For MoTeO6 (P4/mmm), we look for the pressure at which the band gap equals 0.812 eV to within 0.060 eV. Each run uses r2SCAN in VASP 6.6.1. All crystals entered the calculations in structures previously relaxed with PBE. Only the settings 0, 5, 10 and 20 GPa can be computed, and the search is restricted to them.

The search begins at 0 GPa, which gives 0.467 eV. Run one was made at the edge of the available settings. Its value was too low, which leaves settings on one side only. Setting 5 GPa comes next and gives 0.782 eV. With this, the target is met and the search is complete.